**Finding the shear strain between [001] and [110] that gives SiC (zinc blende) a target minimum direct gap**

At which shear strain between [001] and [110] does the minimum direct gap of SiC (zinc blende) reach 4.168 eV, within 0.020 eV? Calculations with PBEsol in GPAW 26.7.0 answer this. Only the settings 0, +1.8, +3.6 and +5.4 % are available for the runs, so the answer has to be one of these.

Starting at +1.8 %, we obtain 4.320 eV.

The first result exceeds the target. A second point is needed to see the direction, so we calculate at 0 % and get 4.444 eV.

A straight line through the last two runs reaches the target at about +4.0 %. The nearest available setting is +3.6 %, which gives 4.176 eV.

This is within the tolerance of the target, so the search ends here.